Using GPAW with PBEsol, we look for the biaxial strain in the (111) plane at which the in-plane stress of BaSrTi2O6 (Fm-3m) comes to 3.899 GPa, to within 0.500 GPa. At settings other than -1.5, -0.75, +0.75 and +1.5 %, no runs can be done.

A first calculation at −0.75 % returns −2.959 GPa. The value so far is too low. Since more stretching needs more tensile stress, the next run moves to +0.75 %, which gives 2.809 GPa. That step went the right way but not far enough, so +1.5 % is next. It gives 5.476 GPa. The search ends without a match. Results for +0.75 % and +1.5 %, which are neighbours among the available settings, lie on either side of 3.899 GPa, yet both fall outside the tolerance. The nearer one is +0.75 %, with 2.809 GPa. Linear interpolation puts the target at roughly +1.06 %.